The strain along [010] under uniaxial stress is sought at which the transverse strain of LaInO3 (Pnma) comes to 0.26 %, within 0.05 %. The transverse strain is calculated with PBE in VASP. Given: calculations can be carried out at -1.5, -0.75, +0.75 and +1.5 % and at no intermediate or further setting.

Run 1 (+1.5 %): -0.45 %.

It is known that a crystal that is stretched in one direction usually shrinks across it. With the value too low, the search moves to -0.75 %, which gives 0.23 %. This is within the tolerance, and the search ends.